Among 11 sheets that contain selenium, we seek one whose electron affinity is 4.789 eV, to within 0.050 eV. Runs in GPAW with HSE06@PBE give the electron affinity candidate by candidate. The crystal structures come from an earlier relaxation with PBE+D3(BJ).

The band gap of each candidate is known from earlier calculations and appears below.

<table>
<tr><th>candidate</th><th>form</th><th>band gap (eV)</th></tr>
<tr><td>GaIn2Se2S</td><td>2 layers</td><td>1.7</td></tr>
<tr><td>Bi4TeSe5</td><td>2 layers</td><td>0.9</td></tr>
<tr><td>InSe</td><td>turned 180°, Se over Se</td><td>1.8</td></tr>
<tr><td>In6TeSe4S</td><td>single layer</td><td>1.8</td></tr>
<tr><td>Hf3SeS5</td><td>single layer</td><td>1.8</td></tr>
<tr><td>Ga3InSe2S2</td><td>single layer</td><td>2.8</td></tr>
<tr><td>As2Se3</td><td>3 layers</td><td>1.7</td></tr>
<tr><td>HfSe2</td><td>5 layers</td><td>1.1</td></tr>
<tr><td>ZrSnSe3S</td><td>single layer</td><td>1.6</td></tr>
<tr><td>Ga4TeSe2S</td><td>2 layers</td><td>2.1</td></tr>
<tr><td>ZrHfSe3S</td><td>2 layers</td><td>1.2</td></tr>
</table>

Among sheets that contain selenium, earlier results show that a larger band gap mostly goes with a smaller electron affinity. This guides the choice. The search begins with Hf3SeS5, whose electron affinity is 4.731 eV. The value is too low. Next comes GaIn2Se2S, with a smaller band gap of 1.7 eV, and it gives 4.376 eV. Contrary to the guide, the result for GaIn2Se2S drifts from the target. The band gap is only part of the picture. Since the value is too low, we choose ZrHfSe3S, whose band gap is smaller at 1.2 eV. Its result is 4.827 eV. This crystal meets the target of 4.789 eV. The search ends after three runs.